Calculations with r2SCAN in the unnamed plane-wave code are made for one candidate at a time to find which of 12 crystals of space group P-4m2 has a density of states near the Fermi level of 0.99 states/eV per atom to within 0.01 states/eV per atom. The crystal structures were relaxed with PBEsol beforehand.

For guidance, the mean atomic mass of each candidate is known and tabulated here.

| candidate | mean atomic mass (u) |
|---|---|
| FeCo3Ni3Pt | 75.48 |
| Fe3C2F | 35.09 |
| NbSiC2 | 36.25 |
| TaSiC2 | 58.26 |
| FeNi3PtIr3 | 125.46 |
| Cd2Co3Ni3N2 | 60.57 |
| MnCo4Ni3 | 58.34 |
| Mn3FeNi3Pt | 73.98 |
| NiPd2RuGe2 | 86.31 |
| Cd2Co3Ni3C2 | 60.17 |
| Fe3Co2Pt3 | 108.83 |
| FeNi3Pd3Pt | 93.28 |

Guiding rule, from earlier results for crystals of space group P-4m2: the mean atomic mass and the density of states near the Fermi level mostly rise together, so a higher mean atomic mass points to a higher density of states near the Fermi level.

1. First candidate: TaSiC2. Calculated density of states near the Fermi level: 0.50 states/eV per atom.
2. Since the result is below target, FeNi3PtIr3 is chosen for its higher mean atomic mass of 125.46 u. It gives 0.99 states/eV per atom.

FeNi3PtIr3 meets the target with 0.99 states/eV per atom, after two runs.